Finding the pressure that gives Cd2Ag4GeSnS8 (Pm) a chosen mean nearest-neighbour distance

Task: find the pressure at which Cd2Ag4GeSnS8 (Pm) has a mean nearest-neighbour distance of 2.356 Å, give or take 0.002 Å. Each run uses r2SCAN in VASP. The available settings are 0, 1.5, 3 and 4.5 GPa. No others can be run.

We start at 0 GPa. The result is 2.399 Å. The result so far is too high. Physics gives a guide here: pressure usually brings the atoms closer together. Following it, we choose 3 GPa and obtain 2.369 Å.

On a straight line through the last two results, the target lies at about 4.3 GPa. At 4.5 GPa, the nearest available setting, we get 2.356 Å. The target is met, so the search finishes.